The question is at which biaxial strain in the (0001) plane the strain normal to the plane of Hf2TiSe3S3 (P3m1) reaches 0.5 %, within 0.1 %. I approached it with PBE+D3(BJ) calculations in GPAW 26.7.0. It should be said that the calculations are restricted to -2.4, -1.2, +1.2 and +2.4 %.

At +1.2 %, the calculation gives -0.5 %.

Because a crystal that is stretched in a plane usually gets thinner across it, and the current value is too low, the appropriate next step is -1.2 %. The run there gives 0.5 %. This agrees with 0.5 % within the tolerance, so no further runs are needed.